Among 9 crystals of space group Pmm2, we look for one with a density of states near the Fermi level of 0.32 states/eV per atom, to within 0.02 states/eV per atom. Candidates are calculated one after another with GFN1-xTB in tblite. Previous calculations provide the volume per atom of all candidates. They are collected in the following table.

```
candidate   volume per atom (Å³)
TaSi3Ge3C                 15.531
TiSi3C4                   12.145
Si3Ge2PbC2                18.774
SiGe2C                    17.660
B3SbN4                    13.367
Ge7Sn                     25.170
Ge7Pb                     26.132
Si3GeSnC3                 13.759
Si4GeC3                   14.579
```

For crystals of space group Pmm2, earlier results indicate that the density of states near the Fermi level is mostly lower where the volume per atom is larger. The choice of candidates follows this trend.

The search begins with TaSi3Ge3C, which gives 0.58 states/eV per atom. To lower the result, Ge7Sn is taken next, with a larger volume per atom of 25.170 Å³. It gives 0.03 states/eV per atom. From the last two results, a straight line places the target near a volume per atom of 20.088 Å³. Nearest among those left: Si3Ge2PbC2 (18.774 Å³). Result: 0.25 states/eV per atom. A line through the last two points meets the target at a volume per atom of about 16.739 Å³. SiGe2C, with 17.660 Å³, lies closest and yields 0.30 states/eV per atom. The result is within the tolerance, so this is the crystal that was looked for.